Among 9 crystals of two elements, the aim is to find one with an orbital moment of the most magnetic element of 0.0529 μB, within 0.0030 μB, by calculating the orbital moment of the most magnetic element with PBEsol in the unnamed code for one candidate after another.

The maximum atomic spin moment of each candidate is known from earlier calculations and is listed below.

```
candidate,structure,max. spin moment of an atom (μB)
FeNi3,Cu3Au type,2.8
CoAg,R-3m,1.8
FePd3,P4/mmm,3.3
Mn3Ga,P6_3/mmc,1.0
FeCo,CsCl type,2.7
Mn3Sn,P6_3/mmc,1.6
Mn3Al,P6_3/mmc,1.0
FePt3,P4/mmm,3.3
MnGa4,Im-3m,0.6
```

The choice is guided by earlier results for crystals of two elements: in these, a larger maximum atomic spin moment mostly comes with a higher orbital moment of the most magnetic element. The search starts with Mn3Sn, which gives 0.0219 μB. Next, because the value is too low, comes FeCo, whose maximum atomic spin moment of 2.7 μB is larger. Its result is 0.0549 μB. The crystal thus meets the target within the tolerance, and the search ended.